Reaching a wanted in-plane stress in CdSe (wurtzite) by adjusting the biaxial strain in the (10-10) plane

We now ask at which biaxial strain in the (10-10) plane the in-plane stress of CdSe (wurtzite) reaches -1.619 GPa, to within 0.200 GPa, and we answer this with calculations using Stillinger-Weber in LAMMPS 22 Jul 2025. The calculations, however, can be carried out only at -2, -1, +1 and +2 %, so any answer has to come from among these settings.

Our first run is made at +1 % and returns 1.058 GPa. To correct a value that is too high, we use the fact that more stretching needs more tensile stress. It points to -2 % as the next setting, for which we find -2.273 GPa.

If we draw a straight line through the last two results, it meets the target at roughly -1.4 %. We therefore run at -1 %, the closest setting available, and obtain -1.109 GPa. The search ends without a setting that hits the target. The results for the neighbouring settings -2 % and -1 % bracket -1.619 GPa, but neither lies within the tolerance. Interpolating linearly between them, the target would be reached at about -1.4 %, while the closest actual result is that of -1 %, -1.109 GPa.